Band gap of Sr2HfSnO6 (I4/m) and the biaxial strain in the (001) plane required for a given value

Which biaxial strain in the (001) plane gives Sr2HfSnO6 (I4/m) a band gap of 4.66 eV, to a tolerance of 0.02 eV? Runs with RPBE in VASP 6.6.1 settle the question. All structures used here had first been relaxed with PBEsol. Only the settings -3, -2, -1 and 0 % may be used for the runs.

At 0 %, the starting point, the result is 4.36 eV.

The search began at the end of the range. That first value was too low. So the remaining settings all lie on one side. Next comes -2 %, which gives 4.66 eV. That result lies within the tolerance, and the search is complete.